**Biaxial strain in the (0001) plane as a control on the strain normal to the plane of SiO2 (P3_221)**

Using PBEsol in the unnamed code, we searched for the biaxial strain in the (0001) plane giving a strain normal to the plane of 0.290 % for SiO2 (P3_221), to within 0.040 %. The search was limited to the settings for which runs were possible, namely -2, -1, +1 and +2 %.

Starting at +2 %, we obtained -0.288 %. Because a crystal that is stretched in a plane usually gets thinner across it, and the value so far was too low, we moved to +1 %. It gave -0.167 %. A straight line through the last two runs reached the target at about -2.8 %. The nearest available setting was -2 %, which gave 0.411 %. Following a straight line through the previous two runs to about -1.4 %, we ran at the nearest setting, -1 %, and obtained 0.196 %. The search ended without a match. -2 % and -1 % were adjacent settings whose results bracketed 0.290 %, yet both fell outside the tolerance. -1 % came closest with 0.196 %. Linear interpolation put the target at roughly -1.4 %.

The runs described above are summarised below in chronological order.

\begin{tabular}{lr}
\hline
strain (\%) & normal strain (\%) \\
\hline
2 & -0.288 \\
1 & -0.167 \\
-2 & 0.411 \\
-1 & 0.196 \\
\hline
\end{tabular}